Matching a target work function among sheets that contain niobium

The aim was to find which of 11 sheets that contain niobium had a work function of 6.01 eV, within 0.03 eV. The work function was calculated with PBE in the unnamed plane-wave code, one candidate at a time.

Earlier calculations had already given the mean nearest-neighbour distance of every candidate. These values were as follows.

| candidate | mean nearest-neighbour distance (Å) |
|---|---|
| TiNbS4 | 2.4655 |
| NbMoSe4 | 2.5644 |
| NbSnS4 | 2.5155 |
| Nb2VMo3S12 | 2.4034 |
| NbWS4 | 2.4317 |
| NbV2Mo3S12 | 2.3830 |
| TaNbSb2S8 | 2.5001 |
| NbS2 | 2.4853 |
| TaNbMo2Se8 | 2.5665 |
| NbSbS4 | 2.5063 |
| NbWTe4 | 2.7569 |

For sheets that contain niobium, earlier results showed that the work function was mostly smaller where the mean nearest-neighbour distance was larger. The search made use of this.

The first candidate, TaNbSb2S8, gave a work function of 5.58 eV.

This was too low, so a crystal with a smaller mean nearest-neighbour distance came next: NbV2Mo3S12, with 2.3830 Å. It gave 5.99 eV.

This was the crystal that had been looked for, and the search ended.